Among 9 crystals that contain aluminium, one with a formation energy of -3.03 eV/atom, within 0.10 eV/atom, is to be found. Candidates are calculated one by one with revPBE+D3(BJ) in SIESTA.

From earlier calculations we already know the mean nearest-neighbour distance of every candidate. These values are collected in the following table.

```
candidate     structure  mean nearest-neighbour distance (Å)
Al3AsP2            P3m1                                 2.36
AlIn3O6              R3                                 2.01
Al2O3              R-3c                                 1.86
AlInSbAs             Pm                                 2.58
Al2In2Sb2AsP         Pm                                 2.55
Al2SeS            P-3m1                                 2.38
Al3InO6              R3                                 1.90
AlInO3              R3c                                 1.94
Al8Te2Se3S3        P3m1                                 2.45
```

Earlier calculations on crystals that contain aluminium show that the formation energy mostly increases with the mean nearest-neighbour distance. This rule, which we apply only to crystals that contain aluminium, guides the choice.

Our first choice is Al2SeS, which gives -0.79 eV/atom. This is too high, so we turn to a crystal with a smaller mean nearest-neighbour distance: Al2O3, with 1.86 Å. It gives -3.02 eV/atom. This is the crystal we were looking for, so the search ends after two runs.